The aim here is to find at which biaxial strain in the (0001) plane the volume per atom of VW4N5 (P-6m2) comes to 9.761 Å³, within 0.020 Å³. I answer this with PBE calculations in VASP 6.6.1. Calculations can be carried out only at the following settings: -2.25, -1.5, -0.75 and 0 %.

I started the search at 0 %, which gave 10.058 Å³. The value obtained so far was too high. Since stretching a crystal usually gives it more volume, I chose -0.75 % as the next setting, which gave 9.958 Å³. A straight line through the last two runs reaches the target at about -2.23 %. The nearest available setting is -2.25 %, which gave 9.755 Å³. This is close enough to 9.761 Å³ to fall within the tolerance, so no further runs were needed.